The task is to find the biaxial strain in the (0001) plane for which the density of Zr3NbC4 (R-3m) equals 6.95 g/cm³, allowing 0.02 g/cm³. Runs are done with r2SCAN in VASP 6.6.1. Possible settings for the runs: -2, -1, 0, +1 and +2 % only.

Starting at 0 % gives 6.84 g/cm³. -1 % next, because the value is too low and stretching a crystal usually lowers its density. Result: 6.95 g/cm³. That meets the target of 6.95 g/cm³ within tolerance. No further runs needed.